Searching films with (001) faces for a target ionisation energy

Which of 12 films with (001) faces has an ionisation energy of 7.304 eV, to within 0.080 eV? We calculate the ionisation energy one candidate at a time with PBEsol in GPAW.

For each candidate the mean nearest-neighbour distance is already known from earlier calculations:

| candidate | crystal structure | film | mean nearest-neighbour distance (Å) |
|---|---|---|---|
| PbSe(001) | rock salt | 15.2 Å | 2.930 |
| ZrTiO4(001) | I4_1/a | 10.4 Å | 1.885 |
| SnO2(001) | Pa-3 | 5.1 Å | 2.006 |
| CsI(001) | rock salt | 11.4 Å | 3.795 |
| KI(001) | rock salt | 17.5 Å | 3.480 |
| NaF(001) | rock salt | 11.6 Å | 2.311 |
| CsCl(001) | – | 14 Å, Cs at the surface | 3.409 |
| GeO2(001) | rutile | 8.7 Å | 1.831 |
| Zr3S2O4(001) | – | 8 Å, S at the surface | 2.134 |
| TiGe2O6(001) | C2 | 5.8 Å | 1.744 |
| AgCl(001) | – | 11 Å, Ag at the surface | 2.701 |
| TiO2(001) | Pnma | 9.0 Å | 1.841 |

Earlier results for films with (001) faces show that those with a larger mean nearest-neighbour distance mostly have a lower ionisation energy. This guides the choice of candidates.

Our first choice is CsI(001), with a result of 5.473 eV.

The result is below the target. Next is NaF(001), with a smaller mean nearest-neighbour distance of 2.311 Å, which gives 6.819 eV.

A straight line through the last two results puts the target at a mean nearest-neighbour distance of about 1.776 Å. Of the crystals left, TiGe2O6(001) comes nearest, at 1.744 Å, and gives 7.292 eV.

This crystal meets the target of 7.304 eV, so the search stops after three runs.